Dependence of the mean nearest-neighbour distance of ZnHgTeSe (Pmm2) on biaxial strain in the (100) plane

A search was made for the biaxial strain in the (100) plane that brought the mean nearest-neighbour distance of ZnHgTeSe (Pmm2) to 2.631 Å, within 0.001 Å, using calculations with SevenNet-0 in SevenNet. Runs were possible only at the following settings: -1, -0.5, 0, +0.5 and +1 %.

At 0 %, the initial calculation yielded 2.623 Å. The current value was too low, and because stretching a crystal usually moves its atoms apart, the search turned to the side this implied. At +0.5 % the result was 2.627 Å. Drawing a straight line through the two most recent results gave an estimate of about +1.00 %. At +1 %, the nearest setting available, the value was 2.630 Å. As this was within the tolerance, the search stopped at that point.